This part of the report searches for the thickness of a hydrogen-capped film with (110) faces that gives SiC (zinc blende) a minimum direct gap of 1.79 eV, within 0.04 eV, based on calculations with PBEsol in Quantum ESPRESSO. The crystal structures used here had already been relaxed with PBE before these calculations were carried out. Only the settings 6.2, 10.8, 15.5 and 20.1 Å were available for the runs.

The first run, at 6.2 Å, gives 2.35 eV. Run one used an end setting and came out too high. That leaves settings on one side only. Next is 15.5 Å, which gives 1.59 eV. As the target is somewhere between the results at 6.2 Å and 15.5 Å, a run at 10.8 Å, between the two, was made next, and the result is 1.80 eV. This meets the target of 1.79 eV within the tolerance, which brought the search to an end.